At what pressure does the Fermi velocity of TaN (rock salt) reach 10.14 ×10⁵ m/s, to within 0.01 ×10⁵ m/s? Calculations with PBEsol in SIESTA 5.4.2 answer the question. The calculations can only be run at a fixed set of settings, however: 0, 2.5, 5 and 7.5 GPa.

We begin at 5 GPa, which yields 10.08 ×10⁵ m/s. The value falls short of the target. With only one point, the direction is not yet clear, so we try 0 GPa next, which yields 9.95 ×10⁵ m/s. A straight line through the last two runs reaches the target at about 7.3 GPa. The nearest available setting is 7.5 GPa, which gives 10.14 ×10⁵ m/s. That lies within the tolerance, and no further runs are needed.